Using PBEsol in GPAW 26.7.0, I looked for the strain along [110] under uniaxial stress at which the maximum zone-centre phonon frequency without LO shift of TiN (rock salt) equals 572.53 cm⁻¹ to within 2.00 cm⁻¹. Only the following settings could be computed: -3.6, -2.4, -1.2 and 0 %.

At 0 %, the result is 537.61 cm⁻¹. Because I had started at an extreme setting and fallen short, there was only one direction left to go. I moved to -2.4 % and obtained 565.26 cm⁻¹. The direction was right, the distance too short. At -3.6 %, further on, I get 576.92 cm⁻¹. So the target of 572.53 cm⁻¹ cannot be hit with the settings on offer. It lies between the results for the neighbours -3.6 % and -2.4 %, neither within the tolerance. The best of the two is -3.6 %, with 576.92 cm⁻¹. If the value changed in a straight line between them, it would reach the target at about -3.1 %.